The aim is to find, among 10 crystals of space group P-31m, a crystal whose volume per atom equals 20.0 Å³ to within 0.5 Å³. Candidates are evaluated successively by PBE calculations with VASP 6.6.1. The table below lists the previously known mean atomic mass of each candidate.

```
candidate  mean atomic mass (u)
LiMg3Cl6                     29
In6O                        101
Hf2SnTe6                    138
BaCaSn4O8                    56
Si5As3                       46
CsH6                         20
Hf6F                        156
Gd6N                        137
Ga3Se                        72
B6N                          11
```

For crystals of space group P-31m, prior data suggest that the mean atomic mass and the volume per atom rise together: a higher mean atomic mass mostly coincides with a larger volume per atom. This relation is used to guide the search.

For the first candidate, Hf2SnTe6, the calculation yields 33.3 Å³. The value lies above the target. The next candidate, Si5As3, has a lower mean atomic mass of 46 u and gives 22.3 Å³. A linear estimate places the target at a mean atomic mass of about 27 u. Among the candidates still available, LiMg3Cl6 (29 u) lies nearest and returns 24.0 Å³. The result for LiMg3Cl6 moved away from the target, contrary to the rule of thumb, indicating that the mean atomic mass is not the only factor. The search continues. With the result too high, B6N is selected for its lower mean atomic mass (11 u). Its calculated value is 6.3 Å³. Drawing a straight line through the last two points, the target corresponds to a mean atomic mass near 25 u. Of those left, CsH6 is closest at 20 u, and its result is 19.9 Å³. This identifies the crystal sought, and no further candidates need to be examined.